**Target lattice parameter a of Rh (fcc) and the corresponding share of Rh replaced by Cu**

At what share of Rh replaced by Cu does Rh (fcc) have a lattice parameter a of 3.84 Å, within 0.01 Å? This is determined by calculation, using PBE in GPAW 26.7.0. The settings that can be calculated are 0, 25, 50, 75 and 100 %. Values in between cannot be run.

A first calculation at 75 % yields 3.70 Å. That is too low. To establish the direction, a second run at 50 % was made, giving 3.76 Å. Drawing a straight line through the two most recent results puts the target near 17 %. At 25 %, the closest available setting, the result is 3.81 Å. A straight line through the last two runs reaches the target at about 10 %. The nearest available setting is 0 %, which gives 3.84 Å. The value falls within tolerance, which concludes the search after four runs.